The aim was to identify, among 9 crystals of space group Amm2, a crystal whose formation energy equals −3.060 eV/atom to within 0.090 eV/atom. Calculations at the r2SCAN level were run with GPAW for one candidate at a time. For all candidates, the mean atomic mass was known beforehand. The values are given below.

| candidate | mean atomic mass (u) |
|---|---|
| CsNbO3 | 54.8 |
| Hf3Nb5N8 | 69.5 |
| Ta3CN2 | 97.1 |
| TiFeBi2O6 | 61.8 |
| HfTaNbN3 | 82.4 |
| Ti4NbW2MoSi8 | 60.8 |
| KZr2AlO6 | 34.5 |
| Pd5PtGe3 | 105.0 |
| Al3NiPtMo | 71.8 |

In earlier results for crystals of space group Amm2, candidates with a higher mean atomic mass mostly showed a higher formation energy as well. The search is directed accordingly.

The first candidate was Pd5PtGe3, for which a formation energy of −0.522 eV/atom was obtained.

Since the last result was too high, a candidate with a lower mean atomic mass was taken. For CsNbO3 (54.8 u), −2.649 eV/atom was obtained.

A result above the target was obtained, so KZr2AlO6 was selected, having a lower mean atomic mass of 34.5 u. The calculation gave −3.050 eV/atom.

This crystal meets the tolerance and is recorded as the result of the search, which required three runs.